### Which pressure gives NiPd3Ge4 (Pm) the right mean nearest-neighbour distance

The question here is at which pressure the mean nearest-neighbour distance of NiPd3Ge4 (Pm) reaches 2.4678 Å, within 0.0020 Å. We'll answer it with PBE calculations in CP2K 2026.2. The runs are limited to 0, 2.5, 5, 7.5 and 10 GPa, with nothing in between.

First try: 5 GPa, which gives 2.4574 Å.

We know that pressure usually brings the atoms closer together. With the current value too low, the sensible next step is 2.5 GPa, and that gives 2.4678 Å. So we're within the tolerance, and that ends the search.